Finding the strain along [001] under uniaxial stress that gives Ge5SnN8 (F-43m) a chosen uniaxial stress

This section searches for the strain along [001] under uniaxial stress that brings the uniaxial stress of Ge5SnN8 (F-43m) to 1.662 GPa, to within 0.400 GPa, using PET-MAD-S 1.6 calculations in UPET 0.3.1. Only the settings -1.6, -0.8, +0.8 and +1.6 % are available for runs.

The result of the first run, at -0.8 %, is -1.818 GPa.

It is known that more stretching needs more tensile stress. As the value obtained so far is too low, the search moves to +0.8 %, and the result there is 1.738 GPa.

This is within the tolerance of the target, so the search ends after two runs.